The goal was to find, among 13 crystals that contain calcium, a crystal with a transverse speed of sound of 3.8 km/s, give or take 0.1 km/s. Candidates were calculated one by one with PET-OMAD-S in UPET. For each candidate, the mean atomic mass was known beforehand:

| candidate | structure | mean atomic mass (u) |
|---|---|---|
| Ca2CdPd2 | Immm | 81.1 |
| CaNbO3 | cubic perovskite | 36.2 |
| Ca3PbS4 | Pm-3m | 57.0 |
| CaAl2 | cubic Laves | 31.3 |
| Ca2AlSb | Amm2 | 57.2 |
| CaCo2Ge2 | I4/mmm | 60.6 |
| SrCaW2O8 | I-4 | 51.9 |
| SrCa4S5 | R-3m | 40.8 |
| Ca5Se4S | Immm | 54.8 |
| CaZnAsF | P4/nmm | 49.8 |
| SrCaMg4Sb4 | C2/m | 71.2 |
| CaGeBH | P3m1 | 31.1 |
| Ca2WMoO8 | I-4 | 40.7 |

Previous calculations on crystals that contain calcium had shown a tendency for the transverse speed of sound to be lower when the mean atomic mass was higher. That tendency guided which candidate came next. First came CaCo2Ge2, and its transverse speed of sound turned out to be 3.1 km/s. The value was too low, pointing to a lower mean atomic mass. The next candidate, CaZnAsF with 49.8 u, gave 2.6 km/s. The result for CaZnAsF moved away from the target, against the rule of thumb, so the mean atomic mass was not all that counted. The search went on. With the result too low, the next pick was CaGeBH, whose mean atomic mass was lower at 31.1 u. It gave 4.4 km/s. The last two points, on a straight line, placed the target at a mean atomic mass of about 37.3 u. Among those left, CaNbO3 with 36.2 u came closest. Its result was 3.6 km/s. Fitting a straight line to the two latest results gave a mean atomic mass of about 34.9 u. The nearest remaining candidate, CaAl2 with 31.3 u, yielded 3.8 km/s. With that result, the search had found its crystal after five runs.